A crystal with a density of 15.9 g/cm³, to within 0.5 g/cm³, is to be found among 12 crystals of space group P4mm. Each candidate is calculated in turn with PET-OMat-S in UPET 0.3.1.

Below, the mean atomic mass, already known for every candidate, is listed.

```
candidate      mean atomic mass (u)
MnCoPt6                       160.5
Hf2VMoN4                       70.0
MoBiN3                         69.4
Al3CuPd3Pt                     82.4
CrInCoCu                       72.3
Fe2Co3Ag3                      76.5
Na2Al2SiSb                     41.6
Co2Pd2IrSi5                    66.3
TiNbMo2O10                     35.2
NaNbO3                         32.8
Au5Pd3                        163.0
Mn2FeCo2Ni2Cu                  58.1
```

In the earlier results for crystals of space group P4mm, the density was mostly higher for crystals whose mean atomic mass is higher. This trend guided the order in which candidates were examined. The first candidate is Na2Al2SiSb, and its density comes out as 2.9 g/cm³. A crystal with a higher mean atomic mass is required, as the last value is too low. Au5Pd3, whose mean atomic mass is 163.0 u, yields 16.0 g/cm³. The target 15.9 g/cm³ is thereby met, so this crystal was taken as the one looked for.